We search among 13 crystals that contain lanthanum for one whose formation energy equals −3.3568 eV/atom to within 0.1000 eV/atom. Each candidate is calculated in turn, using PBEsol in CP2K 2026.2.

Before the search begins, it helps to recall the volume per atom of each candidate, which earlier calculations have already provided. These values are given in the following table.

```
candidate      structure  volume per atom (Å³)
LaIrSi3             I4mm                  18.0
La2In8Ir          P4/mmm                  24.7
La2Al2InSb          Imm2                  26.6
LaAlO3              R-3c                  11.0
LaS            rock salt                  24.8
LaScTa2O8             Cm                  13.2
LaPt5             P6/mmm                  18.4
La2LuAlO6         P4/mmm                  12.9
KLaRu2O6            Imm2                  12.0
La2CoPdSi4          Amm2                  18.6
LaLuO3             P-6m2                  19.8
LaY3Ta2Nb2O16         C2                  12.5
La2ZnGaNi8         P-6m2                  14.5
```

Since earlier results for crystals that contain lanthanum show that a larger volume per atom mostly goes with a higher formation energy, the volume per atom of each candidate serves as a guide in choosing which one to try.

1. The search begins with LaScTa2O8, which yields −3.2526 eV/atom.
2. That result is too high, so a crystal with a smaller volume per atom comes next: La2LuAlO6, whose volume per atom is 12.9 Å³. It gives −3.2049 eV/atom.
3. The result for La2LuAlO6 moved away from the target, against the rule of thumb, so the volume per atom is clearly not all that counts. The search continues nonetheless. Since the value lies above the target, we turn to a crystal with a smaller volume per atom, namely LaY3Ta2Nb2O16 with 12.5 Å³, and obtain −3.2978 eV/atom.

Because this result meets the target of −3.3568 eV/atom within the tolerance, this crystal is the one the search was after.